To find which of 13 crystals that contain nitrogen reaches a minimum direct gap of 3.26 eV to within 0.10 eV, candidates were calculated in turn using SCAN as implemented in GPAW 26.7.0.

The table below lists the candidates together with their mean nearest-neighbour distance, taken from earlier calculations.

| candidate | structure | mean nearest-neighbour distance (Å) |
|---|---|---|
| InN | rock salt | 2.323 |
| CaTaNO2 | P4/mmm | 2.152 |
| Sc2InN3 | P-3m1 | 2.257 |
| NaTiCuN2 | P-4m2 | 2.114 |
| KNO3 | R3m | 1.550 |
| RbN3 | P4/mmm | 1.649 |
| GaAlN2 | P3m1 | 1.908 |
| GaInN2 | P3m1 | 2.008 |
| ScInN2 | P3m1 | 2.115 |
| Sc2AlN3 | P-3m1 | 2.160 |
| KCNO | R3m | 1.588 |
| ScN | P6_3/mmc | 2.142 |
| KTiCuN2 | P-4m2 | 2.172 |

The choice was guided by earlier results for crystals that contain nitrogen, in which a larger mean nearest-neighbour distance usually accompanied a smaller minimum direct gap.

For Sc2AlN3, the first crystal calculated, the minimum direct gap is 2.35 eV. Since the value falls short of the target, the next candidate is GaInN2, whose mean nearest-neighbour distance is smaller at 2.008 Å. Its result is 0.60 eV. With GaInN2, the result moved away from the target despite the rule of thumb, a sign that the mean nearest-neighbour distance does not account for everything. Since the value falls short of the target, the next candidate is KNO3, whose mean nearest-neighbour distance is smaller at 1.550 Å. Its result is 3.55 eV. From the last two results, a linear estimate points to a mean nearest-neighbour distance of about 1.595 Å. Among the crystals not yet calculated, KCNO lies nearest, at 1.588 Å, and gives 5.09 eV. The outcome for KCNO runs counter to the expected trend, so the mean nearest-neighbour distance cannot be the sole guide. As the value is above the target, GaAlN2 is chosen next for its larger mean nearest-neighbour distance of 1.908 Å, and it gives 3.33 eV. This crystal is therefore the one that was sought, and the search ended there.